**Searching crystals of space group P3m1 that contain phosphorus for a target band gap**

Here 15 crystals of space group P3m1 that contain phosphorus are checked one at a time for a band gap of 1.551 eV, to within 0.060 eV, using HSE06@PBE in GPAW. The crystal structures were relaxed beforehand with PBEsol.

Already known for all candidates is the mean atomic mass, listed below.

```
candidate  mean atomic mass (u)
Al2GaSb2P                    66
AlGa7P8                      48
Al5InP6                      36
Ga2B2PN3                     29
B8PN7                        13
GaIn5P6                      69
In6AsP5                      77
AlGa2BP4                     38
GaInBP3                      48
NaPTeSe                      65
NaLi5P2                      15
RbAu3PBr                    131
Al2InAs2P                    58
Cd2PI                        96
B2PN                         17
```

For crystals of space group P3m1 that contain phosphorus, the mean atomic mass and the band gap have mostly moved in opposite directions in earlier results. So we pick candidates with that in mind. For Al5InP6, the first candidate, the calculation gives 2.079 eV. Since the result is too high, we turn to Al2InAs2P, which has a higher mean atomic mass (58 u). It gives 1.585 eV. This is the crystal we were looking for, so the search stops here.